### Finding the biaxial strain in the (0001) plane that gives MgSiO3 (R-3) a target in-plane stress

Target: an in-plane stress of 7.16 GPa for MgSiO3 (R-3), within 2.00 GPa. I vary the biaxial strain in the (0001) plane and calculate with PBE, using ABINIT. The available settings are -3, -1.5, +1.5 and +3 %, and nothing in between.

Starting point -3 %. Result: -17.51 GPa.

The value so far is too low. Since more stretching needs more tensile stress, I moved to -1.5 %, which gave -8.34 GPa.

From a straight line through the last two runs: about +1.0 %. Next run at +1.5 %, the closest I can use. Result: 7.53 GPa.

That is within the tolerance, so I stop here.